# Which of the films that contain silicon has the required work function

Which of 12 films that contain silicon has a work function of 4.625 eV, within 0.040 eV? To answer this, we calculate the work function of one candidate after another with PBEsol in the unnamed code.

The table below lists the mean nearest-neighbour distance of the candidates, as obtained in earlier calculations.

| candidate | crystal structure | film | mean nearest-neighbour distance (Å) |
|---|---|---|---|
| Ni4SiGe(010) | Pmn2_1 | 5.0 Å | 2.2840 |
| Co2PtIrSi4(010) | – | 12 Å, Ir at the surface | 2.2720 |
| Ti2NiPtSi2(100) | Pmn2_1 | 7.4 Å | 2.3856 |
| WSiO4(100) | Cmmm | 12.7 Å | 1.8176 |
| HfTiSi3Ge(100) | – | 9 Å, Ge at the surface | 2.5608 |
| ZrNi2Si2(100) | I4/mmm | 11.2 Å | 2.3432 |
| SiGe2Pb(010) | Pmn2_1 | 8.5 Å | 2.4526 |
| ThGaSi(100) | I-4m2 | 8.3 Å | 2.6359 |
| HfNiSi2(100) | Pmn2_1 | 3.8 Å | 2.3855 |
| TiTaSi4(110) | F222 | 6.2 Å | 2.4405 |
| ZrTiSi2(010) | Pmn2_1 | 20.1 Å | 2.5096 |
| PdPtSiGe(010) | Pmc2_1 | 6.1 Å | 2.4204 |

Among films that contain silicon, a larger mean nearest-neighbour distance has mostly gone together with a smaller work function in earlier results. We use this tendency to choose among the candidates.

1. For ZrTiSi2(010), the first candidate, the work function is found to be 2.664 eV.
2. The result falls short of the target. We therefore turn to Co2PtIrSi4(010), whose mean nearest-neighbour distance is smaller at 2.2720 Å, and obtain 4.965 eV.
3. A straight line through the last two results puts the target at a mean nearest-neighbour distance of about 2.3071 Å. Of the remaining candidates, Ni4SiGe(010) comes nearest (2.2840 Å), and it gives 4.754 eV.
4. This is too high, so a crystal with a larger mean nearest-neighbour distance is taken next: ZrNi2Si2(100), with a mean nearest-neighbour distance of 2.3432 Å. It gives 4.661 eV.

This crystal is therefore the one sought, and the search ends here.